Which of 11 films that contain magnesium has a surface energy of 0.646 J/m², within 0.040 J/m², is settled here by calculating the candidates one after another with MACE-MPA-0+D3(BJ) in MACE.

Earlier calculations give the mean nearest-neighbour distance of each candidate, as listed below.

| candidate | crystal structure | film | mean nearest-neighbour distance (Å) |
|---|---|---|---|
| MgZnSe2(11-20) | P3m1 | 4.1 Å | 2.4224 |
| LaMg2TaO6(11-20) | R-3 | 8.4 Å | 2.0152 |
| MgTe(11-20) | wurtzite | 11.4 Å | 2.7482 |
| MgZn3O4(010) | Cm | 4.9 Å | 1.9230 |
| Mg5ZnO6(100) | C2/m | 19.2 Å | 2.1000 |
| MgGeO3(100) | C2/m | 18.5 Å | 1.8200 |
| MgZnSeS(11-20) | P3m1 | 4.0 Å | 2.3383 |
| ScAlMgO4(11-20) | R3m | 6.5 Å | 1.8981 |
| MgS2(11-20) | R-3m | 7.9 Å | 2.2333 |
| MgZnCdO3(11-20) | P3m1 | 5.0 Å | 1.9576 |
| Mg5CdO6(100) | C2/m | 9.2 Å | 2.0784 |

Earlier results for films that contain magnesium show that those with a larger mean nearest-neighbour distance mostly have a lower surface energy. This guides the choice among the candidates.

1. A first calculation for MgZnCdO3(11-20) yields 1.201 J/m².
2. To bring the value down, the next candidate is Mg5ZnO6(100), whose mean nearest-neighbour distance is larger at 2.1000 Å. The result is 1.167 J/m².
3. Since the value is too high, a crystal with a larger mean nearest-neighbour distance is chosen next. This is MgZnSeS(11-20), with 2.3383 Å, and it gives 0.487 J/m².
4. Linear estimation from the last two results gives a mean nearest-neighbour distance of about 2.2826 Å. Of the remaining crystals, MgS2(11-20), at 2.2333 Å, lies nearest, and it yields 0.843 J/m².

Taken together, the four runs narrow the expected mean nearest-neighbour distance of the wanted crystal to the range between 2.2333 Å and 2.3383 Å, with 0.646 J/m² as the aim. None of the candidates not yet tried lies in that range, so the search stops here. The closest value obtained was 0.487 J/m², for MgZnSeS(11-20).